Here 11 crystals with the zinc-blende structure are checked one at a time for a band gap of 2.137 eV, to within 0.090 eV, using LAK in VASP 6.6.1. The geometries used here had been relaxed with PBEsol first.

Already known for all candidates is the mean atomic mass, listed below.

| candidate | mean atomic mass (u) |
|---|---|
| TiC | 29.9 |
| InSb | 118.3 |
| GaAs | 72.3 |
| InBi | 161.9 |
| SiC | 20.0 |
| WN | 98.9 |
| AlN | 20.5 |
| BAs | 42.9 |
| InAs | 94.9 |
| CoGe | 65.8 |
| GaSb | 95.7 |

In earlier results for crystals with the zinc-blende structure, the band gap was mostly smaller where the mean atomic mass was higher. This helps decide which candidate to try.

1. For CoGe, the first candidate, the calculation gives 0.000 eV.
2. The result is too low. We move to SiC, whose mean atomic mass is lower at 20.0 u, and get 2.189 eV.

That matches 2.137 eV within the tolerance, so this is our crystal.